Sought here is the pressure at which TaSbP2I2 (P-6m2) attains a lattice parameter c of 12.26 Å, within 0.02 Å, as calculated with PBE+D3(BJ) in GPAW. Only the following settings are available for the runs: 0, 0.5, 1, 1.5 and 2 GPa.

The search begins at 0 GPa, which gives 12.59 Å.

So far the value is too high. Since pressure usually shortens the lattice parameters, the next setting lies on the side that corrects this, and 1 GPa gives 12.40 Å.

At 2 GPa, beyond the last setting in the same direction, the result is 12.26 Å.

The target is reached at 2 GPa, with 12.26 Å.

In the table that follows, each run is given in the order in which it was performed.

<table>
<tr><th>pressure (GPa)</th><th>c (Å)</th></tr>
<tr><td>0</td><td>12.59</td></tr>
<tr><td>1</td><td>12.40</td></tr>
<tr><td>2</td><td>12.26</td></tr>
</table>